This search covers 11 crystals of space group Cm. The target effective hole mass is 0.40 mₑ, with a tolerance of 0.02 mₑ. One candidate at a time is calculated with r2SCAN, using GPAW 26.7.0. The table below gives the minimum direct gap for each candidate. These values come from earlier calculations.

```
candidate    minimum direct gap (eV)
Al3B5N8                         3.87
AlGa4As5                        1.26
MgZn7O8                         1.54
Y2AlIn3N6                       1.01
Ta3SbN4O4                       2.88
Ti2SnPb3O9                      2.97
Al2In3As3P2                     1.34
Cd3HgSe2S2                      0.79
YScAl2N4                        2.19
Al2Ga2InAs5                     1.31
Al2B3P2N3                       1.89
```

We use a rule from earlier results for crystals of space group Cm. In these crystals, the effective hole mass mostly rises with the minimum direct gap. So a larger minimum direct gap points to a larger effective hole mass.

We start with Ta3SbN4O4. The calculation gives 1.31 mₑ.

Since the result is too high, the next candidate has a smaller minimum direct gap. It is Cd3HgSe2S2, whose minimum direct gap is 0.79 eV. The calculation gives 0.29 mₑ.

Drawing a straight line through the two latest results gives a minimum direct gap of about 1.02 eV. The nearest candidate left is Y2AlIn3N6, with a minimum direct gap of 1.01 eV. Its result is 0.73 mₑ.

The guiding rule and the results so far point to a minimum direct gap between 0.79 eV and 1.01 eV. Among the untried candidates, none falls in this interval. The search therefore ends here. Of all the results, Cd3HgSe2S2's value of 0.29 mₑ came closest.